The aim is to find the strain along [100] under uniaxial stress at which the maximum atomic spin moment of NbVO4 (Cmmm) equals 1.532 μB, within a tolerance of 0.004 μB. The calculations use PBEsol in VASP. The set of settings at which calculations were possible is limited to -3.6, -2.4, -1.2 and 0 %.

At 0 %, the initial run yields 1.485 μB. A value that is too low at an extreme setting leaves only one direction open. Accordingly, -2.4 % was examined next, and it gave 1.533 μB. With 1.533 μB at -2.4 %, the target of 1.532 μB is reached within the tolerance after two runs in total.